**Selecting from crystals of space group Fm-3m by longitudinal speed of sound**

This search asks which of 9 crystals of space group Fm-3m reaches a longitudinal speed of sound of 6.5 km/s, within 0.1 km/s. The longitudinal speed of sound is computed for a single candidate at each step, with SevenNet-l3i5 in SevenNet.

From earlier calculations we already know the mean nearest-neighbour distance of each candidate:

| candidate | mean nearest-neighbour distance (Å) |
|---|---|
| Ba2TiPbO6 | 2.20 |
| SrEuTi2O6 | 2.13 |
| Ba2TiRuO6 | 2.18 |
| Ba2ZrPbO6 | 2.30 |
| Ba2HfPbO6 | 2.28 |
| Ca2NbAlO6 | 2.07 |
| Sr2GePbO6 | 2.14 |
| Ba2ZnWO6 | 2.17 |
| Sr2TiPbO6 | 2.17 |

We let earlier results for crystals of space group Fm-3m guide the choice. In those, the ones with a larger mean nearest-neighbour distance mostly have a lower longitudinal speed of sound. For SrEuTi2O6, the first candidate, we obtain 7.2 km/s. That is too high, so the next candidate should have a larger mean nearest-neighbour distance: Ba2TiRuO6, with 2.18 Å. It gives 6.5 km/s. This crystal is the one we were looking for, and the search stops here.